**Crystals of space group C2/m that contain calcium with a prescribed shear modulus**

Among 10 crystals of space group C2/m that contain calcium, we look for one with a shear modulus of 8 GPa, to within 1 GPa. Candidates are calculated one after another with PET-OMAD-S in UPET.

Previous calculations provide the volume per atom of all candidates. They are collected in the following table.

```
candidate,volume per atom (Å³)
CaAs3,22.2
Ca2MgC3N6,13.0
Ca6AlAu,32.1
Ca6InAu,32.7
SrCaCd4P4,22.4
SrCa5,42.2
CaMgC2N4,12.5
Ca6GaAu,31.7
Ca6AsP2I3,28.9
Sr2CaMgCu4P4,18.2
```

For crystals of space group C2/m that contain calcium, earlier results indicate that the shear modulus is mostly lower where the volume per atom is larger. The choice of candidates follows this trend.

For CaMgC2N4, the first candidate, the calculated shear modulus is 23 GPa. Too high. Next is a crystal with a larger volume per atom, namely SrCaCd4P4 (22.4 Å³), which gives 34 GPa. The rule of thumb fails for SrCaCd4P4, whose result moved away from the target. So the volume per atom is not sufficient as a guide, and the search proceeds. To lower the result, Ca6InAu is taken next, with a larger volume per atom of 32.7 Å³. It gives 13 GPa. The last result is too high, so the next candidate has a larger volume per atom: SrCa5, with 42.2 Å³. It gives 8 GPa. This is the crystal that was looked for. The search took four runs.